**Biaxial strain in the (0001) plane as a control on the density of ZrSiC2 (R3m)**

Calculations with PBEsol in Quantum ESPRESSO are used to determine the biaxial strain in the (0001) plane at which ZrSiC2 (R3m) has a density of 4.37 g/cm³, to within 0.01 g/cm³. It should be kept in mind that the calculations were restricted to 0, +1.2, +2.4 and +3.6 %.

We begin at 0 %, where the calculation yields 4.53 g/cm³.

The current value is too high, and the physics offers a clear guide here: stretching a crystal usually lowers its density. Following this, the search turns to +2.4 %, where the value is 4.38 g/cm³. This meets the target of 4.37 g/cm³ within the tolerance, which concludes the search after two runs.